Search over strain along [11-20] under uniaxial stress for a set volume per atom of Si4SnC5 (R3m)

The question is which strain along [11-20] under uniaxial stress brings the volume per atom of Si4SnC5 (R3m) to 11.845 Å³, within 0.020 Å³. Calculations with PET-OMat-S in UPET answer it. Runs are possible only at -1.5, 0, +1.5 and +3 %.

The first run, at 0 %, gives 11.608 Å³. So far the result is too low. Since stretching a crystal usually gives it more volume, the next setting is +1.5 %. It gave 11.730 Å³. The linear estimate from the last two runs is about +2.9 %. The closest setting on offer is +3 %. The result is 11.848 Å³. This is close enough to 11.845 Å³. The search is complete.